## Finding the biaxial strain in the (001) plane at which YSe (rock salt) reaches the wanted density

For YSe (rock salt), I look for the biaxial strain in the (001) plane at which the density comes to 5.654 g/cm³, within 0.020 g/cm³, using MACE-MPA-0 in MACE. I can run the calculations at -2.4, -1.2, 0, +1.2 and +2.4 % and at no other settings.

At 0 %, the first run comes out at 5.785 g/cm³. The value so far is too high. Since stretching a crystal usually lowers its density, I move to +2.4 %, which gives 5.552 g/cm³. A straight line through the last two results points to about +1.3 %. I run +1.2 %, the closest setting available, and it gives 5.667 g/cm³. That is within the tolerance, and the search stops here.